## Finding the strain along [100] under uniaxial stress that gives Zr2HfTiN4 (Pmm2) the wanted density

Using PET-OMat-S in UPET 0.3.1, we looked for the strain along [100] under uniaxial stress at which the density of Zr2HfTiN4 (Pmm2) comes to 8.389 g/cm³, allowing a deviation of 0.007 g/cm³. Calculations are available only at -1, 0, +1 and +2 %, so the answer is limited to these settings.

Starting at 0 %, we obtain 8.438 g/cm³.

It is known that stretching a crystal usually lowers its density. As the value so far is too high, the search turned to +1 %, where the result was 8.389 g/cm³.

That is close enough to the target, 8.389 g/cm³, and the search stops here after two runs.